### A wanted maximum zone-centre phonon frequency without LO shift within a set of crystals that contain hafnium

Here we search 12 crystals that contain hafnium for a maximum zone-centre phonon frequency without LO shift of 348.3 cm⁻¹ within 10.0 cm⁻¹. We run PBE+D3(BJ) calculations in the unnamed code, one candidate after the other.

Earlier calculations provide the volume per atom for all candidates, listed here.

\begin{tabular}{lr}
\hline
candidate & volume per atom (Å³) \\
\hline
HfNCl (R-3m) & 17.004 \\
HfCl4 (C2/c) & 27.476 \\
HfPt2S6 (C2/m) & 19.332 \\
ZrHf2S6 (P-3m1) & 21.709 \\
HfPbN2 (P3m1) & 19.393 \\
ZrHfF8 (P2) & 12.592 \\
HfTiSe4 (P-3m1) & 22.376 \\
HfO2 (CdI2 type) & 14.126 \\
HfTiTe4 (P-3m1) & 26.837 \\
HfTaSe4 (C2/m) & 22.417 \\
ZrHfS4 (P2/m) & 21.734 \\
Zr3HfSe8 (P-3m1) & 24.345 \\
\hline
\end{tabular}

Among crystals that contain hafnium, a larger volume per atom has mostly gone with a lower maximum zone-centre phonon frequency without LO shift in earlier results. This tells us where to look first.

The search starts at ZrHfF8, and the maximum zone-centre phonon frequency without LO shift we obtain is 543.9 cm⁻¹. That is too high, so we turn to a crystal with a larger volume per atom: HfPt2S6, with 19.332 Å³. It gives 343.2 cm⁻¹. This result agrees with 348.3 cm⁻¹ within the tolerance, and the search ends with this crystal after two runs.